The target is a maximum zone-centre phonon frequency without LO shift of 328 cm⁻¹, with a tolerance of 20 cm⁻¹, among 13 crystals of three elements. Each candidate is calculated separately with SG4 in VASP 6.6.1.

The bulk modulus of each candidate is already known from earlier calculations:

```
candidate  structure  bulk modulus (GPa)
Ga3InSb4       P-43m                  49
AlCuTe2       Pmn2_1                  56
Ga2In5As7        R3m                  59
Hg3PbTe4       P-43m                  36
Ba2Cu2O3        C2/m                  49
Sc2ZnGa       P4/mmm                  85
MgGeN2         I-42d                 158
Sc2AlGa       P4/mmm                  81
ScCuSe2        I-42d                  65
Sc2GaAg       P4/mmm                  89
Ga2In5Sb7        R3m                  45
Ca2MgO3        P-3m1                 124
HfCdN2      I4_1/amd                 193
```

The choice follows a trend seen in earlier results for crystals of three elements: those with a higher bulk modulus mostly have a higher maximum zone-centre phonon frequency without LO shift as well. First up is Ga3InSb4. Its maximum zone-centre phonon frequency without LO shift comes out at 209 cm⁻¹. Too low. The next candidate is Sc2AlGa, whose bulk modulus is higher at 81 GPa, and it gives 334 cm⁻¹. That result is within the tolerance of the target, so this is the crystal the search was after.